Picking out one of the crystals of space group Pm-3m that contain oxygen by its density

The task is to pick, from 10 crystals of space group Pm-3m that contain oxygen, one with a density of 3.363 g/cm³, allowing 0.200 g/cm³ either way. The density of each candidate is calculated with MACE-MPA-0 in MACE, one at a time. The table below gives the known mean atomic mass of each candidate.

| candidate | mean atomic mass (u) |
|---|---|
| CaMg3O4 | 22.12 |
| BaCa3O | 54.71 |
| Yb4SO3 | 96.53 |
| Ba3CdO4 | 73.55 |
| BaCd3O4 | 67.32 |
| SrEu3O4 | 75.94 |
| Ba4S3O | 82.69 |
| Sr3SiO | 61.39 |
| Sr7CaHf8O24 | 61.63 |
| Sc3AlO | 35.57 |

Earlier results for crystals of space group Pm-3m that contain oxygen show that those with a higher mean atomic mass mostly have a higher density. We used this to guide our choice of candidates. Our first choice is Sr7CaHf8O24, with a calculated density of 7.234 g/cm³. This is too high, so we next take a crystal with a lower mean atomic mass: CaMg3O4, whose mean atomic mass is 22.12 u. It gives 3.351 g/cm³. That matches the target of 3.363 g/cm³, and so this crystal is the one sought. The search took two runs in total.